Picking one of the crystals that contain copper by its formation energy

Which of 11 crystals that contain copper has a formation energy of -1.7072 eV/atom, give or take 0.0500 eV/atom? To answer this, we calculate the formation energy of one candidate after another, using r2SCAN in the unnamed plane-wave code. For each candidate we already know the mean atomic mass, as listed below.

| candidate | structure | mean atomic mass (u) |
|---|---|---|
| ZrZnCu2Se4 | I-42m | 74.95 |
| CuAg11Sn4 | Fmm2 | 107.81 |
| ZnAlCuBi2 | Pmmm | 114.77 |
| AlCuC2O6 | R-3 | 21.05 |
| CuAgAuSn | Pmmm | 121.77 |
| ZrCuN2 | P3m1 | 45.70 |
| InCu6Sn | Pmm2 | 76.85 |
| GaNiCu | P3m1 | 63.99 |
| Cu2Ru | Immm | 76.05 |
| AlCuW | Imma | 91.46 |
| Na2CuAgI4 | P-42m | 90.62 |

Earlier results for crystals that contain copper show that those with a higher mean atomic mass mostly have a higher formation energy, and we use this to guide the choice of candidates. The calculation for AlCuW, our first candidate, yields -0.1243 eV/atom. Too high. A crystal with a lower mean atomic mass should bring us closer, so we try AlCuC2O6 with 21.05 u, which gives -1.7111 eV/atom. The search among the crystals is complete, since this one meets the target of -1.7072 eV/atom.